## Finding the biaxial strain in the (001) plane at which MgZn4CdO6 (P2/m) reaches a given volume per atom

At which biaxial strain in the (001) plane does the volume per atom of MgZn4CdO6 (P2/m) come to 10.210 Å³, within 0.020 Å³? This is found out here by a series of calculations with r2SCAN, carried out in VASP 6.6.1. It should be kept in mind that runs are possible at -1.6, -0.8, 0, +0.8 and +1.6 % and at no other settings.

To begin with, a calculation is made at 0 %. It gives 10.305 Å³. A value that is too high has been obtained. As stretching a crystal usually gives it more volume, the next run is made at -0.8 %. This run yields 10.198 Å³. The required accuracy has been reached, and the search is finished with two runs. For exactly 10.210 Å³, a setting of about -0.710 % would be needed, if the runs are interpolated.